**Ca2FeSbO6 (P2_1/m): reaching a set density by adjusting biaxial strain in the (100) plane**

My target is a density of 4.85 g/cm³ for Ca2FeSbO6 (P2_1/m), with a tolerance of 0.01 g/cm³. I vary the biaxial strain in the (100) plane and calculate each setting with MACE-MPA-0 in MACE 0.3.16. For this question I am limited to the settings 0, +1.5, +3 and +4.5 %, and I cannot place runs between them.

My first calculation was at +1.5 %. The result is 4.76 g/cm³.

The value so far was too low. Since stretching a crystal usually lowers its density, I moved to 0 %, on the side this points to, and obtained 4.84 g/cm³. With that, the target of 4.85 g/cm³ is met within the tolerance, after two runs in total.